Finding a wanted minimum direct gap within crystals that contain nitrogen

Which of 14 crystals that contain nitrogen has a minimum direct gap of 1.2 eV, within 0.1 eV? To answer this, PBE calculations in PySCF 2.15.1 were run for one candidate at a time. Structure relaxation had been done earlier with PBEsol.

Each candidate's mean atomic mass was available in advance and is tabulated here.

```
candidate	structure	mean atomic mass (u)
Sc5InN6	P2/m	35.30
BN	wurtzite	12.41
ScBN2	P3m1	20.95
Ca3BiN	Pm-3m	68.64
Sc3InN4	I4/mmm	38.21
Al2GaIn3N6	P31m	46.02
Hf3N4	Fd-3m	84.50
Si4GeSnN8	Pm	29.70
HfSi4GeN8	Pm	33.97
ScAl2GaN4	Pm	28.08
GaN	zinc blende	41.87
Li6Br3N	Fm-3m	29.54
Sc5AlN6	P31m	27.98
InAlN2	Pmn2_1	42.45
```

Among crystals that contain nitrogen, a higher mean atomic mass had mostly gone with a smaller minimum direct gap in earlier results. The search used this as a guide, within crystals that contain nitrogen only.

1. First, ScBN2 was calculated. Its minimum direct gap came out as 2.0 eV.
2. Since the value exceeded the target, ScAl2GaN4 was chosen for its higher mean atomic mass of 28.08 u. Its result was 3.3 eV.
3. ScAl2GaN4 did not follow the rule of thumb: its result moved away from the target. Factors besides the mean atomic mass played a part, and further candidates were calculated. Since the value exceeded the target, InAlN2 was chosen for its higher mean atomic mass of 42.45 u. Its result was 1.1 eV.

It matched 1.2 eV within the tolerance, which identified it as the crystal looked for. The search took three runs.